Which of 9 crystals of 5 elements has a minimum direct gap of 0.8 eV, give or take 0.1 eV? To answer this, we calculate the minimum direct gap of one candidate after another, using r2SCAN in VASP.

Before starting, we gather the formation energy of each candidate from earlier calculations in the following table.

| candidate | formation energy (eV/atom) |
|---|---|
| Cs2K3NaTeO2 (P-4m2) | −1.14 |
| LuNbSiGeO8 (I-4m2) | −2.88 |
| KSrZrNbO6 (P4/nmm) | −3.21 |
| Cs2K3LiTeO2 (P-4m2) | −1.27 |
| ZrHfTiSiSe8 (I-4) | −0.99 |
| ZnCd3PbTe4Se (C222) | −0.50 |
| ZnCdCu4Sn2S8 (C2) | −0.55 |
| ZnGa2In2CdO8 (Pm) | −1.82 |
| RbCdCO3F (P-6m2) | −1.90 |

For crystals of 5 elements, earlier results suggest that a higher formation energy mostly goes with a smaller minimum direct gap. This trend helps us decide which candidate to try next. We begin the search with Cs2K3NaTeO2, obtaining a minimum direct gap of 0.4 eV. Because the value is below the target, we look for a lower formation energy and take Cs2K3LiTeO2 (−1.27 eV/atom). Its result is 0.9 eV. The search among the crystals is complete, since this one meets the target of 0.8 eV.